Among 9 crystals that contain zinc, we looked for one with a Grüneisen parameter of 0.67, within 0.05. The Grüneisen parameter was calculated with PET-OMAD-S in UPET, candidate by candidate.

Each candidate had a Debye temperature from previous calculations. These values are listed below.

```
candidate  structure  elastic Debye temperature (K)
MgZn3O4        Pm-3m                         585.60
Li4Zn4PN3      P-43m                         573.36
ZnAg2SnS4      I-42m                         237.86
ZnGaInSe4        I-4                         226.85
Zn2CdSe3       I-4m2                         233.96
ZnGeO3           R-3                         457.03
ZnCd2S3         P3m1                         249.14
ZnIn2Te4         I-4                         172.35
Zn2SO          P-4m2                         364.74
```

Earlier results for crystals that contain zinc showed a pattern. Those with a higher Debye temperature mostly had a larger Grüneisen parameter. This guided the choice.

First came ZnAg2SnS4. Its Grüneisen parameter was 0.55.

Below the target. A crystal with a higher Debye temperature was needed. We took ZnCd2S3 (249.14 K), which gave 0.56.

The result was below the target. We chose Zn2SO, whose Debye temperature was higher at 364.74 K. It gave 0.69.

The crystal matched the target. We stopped here.